The question is at which share of Hg replaced by Mg the formation energy of CdHg3SeS3 (Amm2) reaches −0.459 eV/atom, within 0.060 eV/atom. Calculations with PET-OMat-S+D3(BJ) in UPET 0.3.1 answer it. Calculations can be performed at 0, 33.3, 66.7 and 100 % and at no other setting.

At 0 %, the first run gives −0.289 eV/atom. The first run used a setting at one end of the range. Its result was too high. Only settings on one side now remain. The next run uses 66.7 %. It gives −0.910 eV/atom.

The last two results define a straight line. It meets the target near 18 %. The next run is at 33.3 %, the nearest available setting, and gives −0.596 eV/atom. The search ends without a match. The target, −0.459 eV/atom, falls between the results for 0 % and 33.3 %. These two settings are adjacent. Neither lies within the tolerance. The best result is −0.596 eV/atom, obtained with 33.3 %. Interpolating linearly gives about 18 %.